### Target mean nearest-neighbour distance for NaLaSn2O6 (I-42m) and the biaxial strain in the (110) plane that gets there

The question is at what biaxial strain in the (110) plane the mean nearest-neighbour distance of NaLaSn2O6 (I-42m) reaches 2.179 Å, to within 0.002 Å. It is answered by calculations with MACE-MPA-0 in MACE 0.3.16. Worth bearing in mind that runs are limited to -2, -1, 0, +1 and +2 %.

Starting at 0 %, the result is 2.163 Å. Because stretching a crystal usually moves its atoms apart, and the current value is too low, +2 % is the setting to try next. It gives 2.179 Å. That is near enough to 2.179 Å. Search finished after two runs.